Density of TaGaAs2Br2 (Pm) as a function of pressure

At which pressure does the density of TaGaAs2Br2 (Pm) come to 6.724 g/cm³, within 0.010 g/cm³? Runs with PET-MAD-S 1.6+D3(BJ) in UPET were made to find out. No runs were possible between or beyond the listed settings, which were 0, 0.5, 1 and 1.5 GPa.

At 0 GPa, the first run gave 6.628 g/cm³. So far the value had been too low. It is known that pressure raises the density. On that basis 1 GPa was chosen next, and it gave 6.815 g/cm³. The last two runs, joined by a straight line, met the target near 0.51 GPa. The next run used 0.5 GPa, as near as was available, and gave 6.727 g/cm³. The value lay within the tolerance, which ended the search.

A record of all runs, in the order in which they were performed, is given below.

| pressure (GPa) | density (g/cm³) |
|---|---|
| 0 | 6.628 |
| 1 | 6.815 |
| 0.5 | 6.727 |